The question now is at which biaxial strain in the (001) plane the strain normal to the plane of In5As4P (I-4) reaches -1.20 %, to within 0.20 %. I answer it with PBEsol calculations in the unnamed code. I can only run the calculation at -2, -1, +1 and +2 %, so I will restrict the search to these settings.

My first calculation is at -2 %. It gives 2.21 %. So far the result is too high, and I know that a crystal that is stretched in a plane usually gets thinner across it. That points me to -1 %. It gives 1.12 %. A linear estimate based on the last two runs points to about +1.1 %. At +1 %, the nearest available setting, the result is -1.17 %. That is within the tolerance, so I stop here.

Here I summarise all of the runs above, keeping the order in which I made them.

```
strain (%)	normal strain (%)
-2	2.21
-1	1.12
1	-1.17
```